Of 11 crystals of space group Pmn2_1, I want the one whose band gap is 0.869 eV, within 0.040 eV. Calculations with LDA in GPAW are done for one candidate at a time. Before these calculations, all structures were relaxed with PBE+D3(BJ). The following table gives the known mean atomic mass for every candidate.

\begin{tabular}{lr}
\hline
candidate & mean atomic mass (u) \\
\hline
TaIrTe4 & 147 \\
WMoTeS3 & 84 \\
As2SeSI2 & 86 \\
WMoTe4 & 132 \\
W2TeS3 & 99 \\
HfMoTe4 & 131 \\
CuSbBr2F2 & 64 \\
BiSbS2I2 & 108 \\
WTe2 & 146 \\
Mo2SeS3 & 61 \\
CuSbTe2 & 110 \\
\hline
\end{tabular}

The choice is guided by earlier results for crystals of space group Pmn2_1. In these, crystals with a higher mean atomic mass mostly have a smaller band gap.

1. I start with WTe2, which gives 0.000 eV.
2. Since the value is too low, a lower mean atomic mass is needed. W2TeS3 has 99 u and gives 0.628 eV.
3. The last two results, on a straight line, call for a mean atomic mass near 81 u. WMoTeS3 comes closest with 84 u and gives 0.567 eV.
4. Against the tendency, WMoTeS3 moved the value away from the target. Mean atomic mass is clearly not all that counts. I continue. Since the value is too low, a lower mean atomic mass is needed. CuSbBr2F2 has 64 u and gives 0.858 eV.

With this, the crystal that meets the target of 0.869 eV is found, and the search ends.